# Adjusting the band gap of BN (P6_3/mmc) by uniaxial strain along x

Using PBE+D3(BJ) in the unnamed code, we look for the uniaxial strain along x at which BN (P6_3/mmc) reaches a band gap of 4.09 eV, allowing a deviation of 0.01 eV. We cannot choose the setting freely, because runs are possible only at 0, +0.6, +1.2, +1.8, +2.4 and +3 %.

A first calculation at +1.8 % yields 4.14 eV. This value lies above the target. One run alone does not tell us in which direction to go, so we try 0 % next and obtain 4.24 eV. The last step went the wrong way, so the next run is at +2.4 %, on the other side. It gives 4.11 eV. Drawing a straight line through the last two results, we expect the target near +2.77 %. We run the closest available setting, +3 %, and obtain 4.09 eV. Since this lies within the tolerance, no further runs are needed. In total the search took four runs.